At which biaxial strain in the (001) plane does TaVO5 (C2/m) reach a minimum direct gap of 1.69 eV, within 0.01 eV? I worked this out with PBE calculations in CP2K 2026.2. Only -1, 0, +1 and +2 % are available as settings for these runs.

The first run, at 0 %, gave 1.64 eV. Since the value was too low and a single run gives no direction, I tried +2 % next and got 1.53 eV. The last two runs, joined by a straight line, point to roughly -0.9 %. I used -1 %, the closest available, and it gave 1.69 eV. This lands close enough to the target of 1.69 eV, and the search ended after three runs.